**Crystals that contain oxygen: locating a target band gap**

Exercise: which of 12 crystals that contain oxygen has a band gap of 1.74 eV, within 0.08 eV? The band gap is calculated one candidate at a time with revPBE+D3(BJ) in SIESTA 5.4.2. The crystal structures were relaxed beforehand with PBE.

The table lists the known mean atomic mass of every candidate.

\begin{tabular}{lrr}
\hline
candidate & structure & mean atomic mass (u) \\
\hline
Si3SnO8 & P3m1 & 28 \\
MgSnO3 & R-3 & 38 \\
SiO2 & C2/c & 20 \\
InHO2 & Pmn2\_1 & 37 \\
Li2Ag2SO & Immm & 46 \\
LiAgO & I4/mmm & 44 \\
Lu4Se3O3 & Cm & 98 \\
Li4Ag4S3O & Imm2 & 48 \\
Zn2GeSnO6 & R3 & 42 \\
SnC3O8 & P3m1 & 24 \\
Li4Ag4SO3 & Imm2 & 45 \\
Rb3K3Au2O2 & P-4m2 & 80 \\
\hline
\end{tabular}

Earlier results for crystals that contain oxygen show that those with a higher mean atomic mass mostly have a smaller band gap. This guides the choice of the next candidate. Start with Li4Ag4S3O. The result is 1.43 eV. The result falls short of the target. We therefore choose LiAgO, whose mean atomic mass is lower (44 u), and obtain 1.17 eV. The result for LiAgO moved away from the target, against the rule of thumb. The mean atomic mass is therefore not the only factor. The search continues. As the result falls short of the target, InHO2, with a lower mean atomic mass of 37 u, is calculated next and gives 1.79 eV. This is the required crystal. The search took three runs.